### Finding the share of Ti replaced by Hf that gives TiB2 (P6/mmm) a chosen Grüneisen parameter

The task is to find the share of Ti replaced by Hf that brings the Grüneisen parameter of TiB2 (P6/mmm) to 1.335, within 0.005. Each run is a PBEsol calculation in VASP. Runs are available only at 0, 33.3, 66.7 and 100 %.

At 100 %, the first run yields 1.365. The first run used an extreme setting. Its value is too high. Only settings on one side remain. The next run uses 66.7 %. It gives 1.338. This meets the target within the tolerance. The search took two runs.